Which of the crystals of four elements has the wanted maximum zone-centre phonon frequency without LO shift?

I have 12 crystals of four elements to choose from and want one with a maximum zone-centre phonon frequency without LO shift of 375 cm⁻¹, within 20 cm⁻¹. The maximum zone-centre phonon frequency without LO shift is calculated with MACE-MPA-0 in MACE, candidate by candidate.

The following table lists the volume per atom for every candidate, as known from earlier calculations.

```json
[
  {"candidate": "La4Se3S2O2", "structure": "Amm2", "volume per atom (Å³)": 25.019},
  {"candidate": "CoIrAsP", "structure": "Pmm2", "volume per atom (Å³)": 14.626},
  {"candidate": "ZrTiTa2Si4", "structure": "Pmm2", "volume per atom (Å³)": 16.024},
  {"candidate": "Zr2Hf2NbO10", "structure": "R-3m", "volume per atom (Å³)": 11.051},
  {"candidate": "Al3B2Sb4As", "structure": "Imm2", "volume per atom (Å³)": 23.718},
  {"candidate": "LiMgPtSn", "structure": "F-43m", "volume per atom (Å³)": 17.078},
  {"candidate": "CaZnCd2O4", "structure": "P3m1", "volume per atom (Å³)": 16.107},
  {"candidate": "Mg2Cd6Se5S3", "structure": "Cm", "volume per atom (Å³)": 27.988},
  {"candidate": "Ba2TlRuO6", "structure": "Fm-3m", "volume per atom (Å³)": 15.199},
  {"candidate": "La2CoSnO6", "structure": "Fm-3m", "volume per atom (Å³)": 13.041},
  {"candidate": "BaMgAsCl", "structure": "P4/nmm", "volume per atom (Å³)": 28.892},
  {"candidate": "Y2TaAsO8", "structure": "Cm", "volume per atom (Å³)": 12.526}
]
```

I choose the next candidate using a trend from earlier results: in crystals of four elements, a larger volume per atom mostly comes with a lower maximum zone-centre phonon frequency without LO shift. I begin the search with Y2TaAsO8 and obtain a maximum zone-centre phonon frequency without LO shift of 796 cm⁻¹. To bring the value down, I go to a crystal with a larger volume per atom: Mg2Cd6Se5S3 (27.988 Å³). It gives 330 cm⁻¹. A straight line through the last two results puts the target at a volume per atom of about 26.495 Å³. Of the crystals left, La4Se3S2O2 comes nearest, with 25.019 Å³, and it gives 378 cm⁻¹. This is the crystal I was looking for, so the search ends here.